The strain along [100] under uniaxial stress is varied for BaSrTi2O6 (Amm2). The aim is a minimum direct gap of 2.349 eV, with a tolerance of 0.007 eV. VASP computes each run with PBE. Before these calculations, the structures had been relaxed with PBEsol. The search is limited to the settings -1, -0.5, 0, +0.5 and +1 %.

The search begins at +1 %. This gives 2.255 eV. An extreme setting was tried first. The value there is too low. Only one direction is left open. Setting +0.5 % is run next. It yields 2.281 eV.

The linear estimate from the last two runs is about -0.81 %. We run the nearest setting, -1 %. The result is 2.392 eV. A straight line through the last two runs reaches the target at about -0.42 %. The nearest available setting is -0.5 %. It gives 2.349 eV. The target of 2.349 eV is met within the tolerance. The search stops here.